Which of 16 crystals of space group Imma that contain fluorine reaches a volume per atom of 14.95 Å³ within 0.10 Å³? I address this with PBE+U calculations in VASP 6.6.1, one candidate after another.

Each candidate's mean atomic mass is known in advance, as listed in the following table.

```
candidate  mean atomic mass (u)
Li2MnCdF7                 28.56
Na2VCdF7                  31.12
CsMgCrF6                  35.91
KMnAlF6                   26.11
RbFeRhF6                  39.80
Na2InNiF7                 32.04
K2FeCoF7                  29.63
RbMnAlF6                  31.26
Na2InFeF7                 31.78
CrTl2CoF7                 59.33
VCdAg2F7                  46.55
Li2MnInF7                 28.78
Tl2Fe2F7                  59.40
CsFeHgF6                  55.93
CsFeRhF6                  45.07
RbZnFeF6                  35.63
```

I guide the selection by a trend seen in earlier results for crystals of space group Imma that contain fluorine: a higher mean atomic mass mostly comes with a larger volume per atom.

A first calculation for RbMnAlF6 yields 15.41 Å³. With the result above the target, I move to Li2MnCdF7, whose mean atomic mass of 28.56 u is lower. The calculation gives 13.64 Å³. The last two results, joined by a straight line, place the target at a mean atomic mass of roughly 30.56 u. I take Na2VCdF7, whose mean atomic mass of 31.12 u is closest, and obtain 14.98 Å³. I therefore take this crystal as the one I was looking for, since its result meets the target within the tolerance. In total I made three runs.